The aim is to find, among 10 crystals of space group P4/nmm that contain germanium, one with a density of 14.749 g/cm³ to within 0.400 g/cm³. Candidates are calculated one after another using r2SCAN in the unnamed plane-wave code. Each candidate's mean atomic mass, known beforehand, is given in the following table.

```
candidate  mean atomic mass (u)
ZrNiGe2                      74
KAlGe                        46
TaWGe                       146
NaAlGe                       41
LaAlGe                       80
NiPtGe                      109
LiAlGe                       36
NaMgGe                       40
ZrCoGe2                      74
NiSiGe                       53
```

For crystals of space group P4/nmm that contain germanium, earlier results indicate that the density is mostly higher where the mean atomic mass is higher. This trend guides the choice.

1. Calculation begins with LaAlGe, which gives 5.734 g/cm³.
2. Too low a result leads to TaWGe, a candidate with a higher mean atomic mass (146 u). The calculation gives 14.802 g/cm³.

In total two runs were needed to find the crystal that was looked for.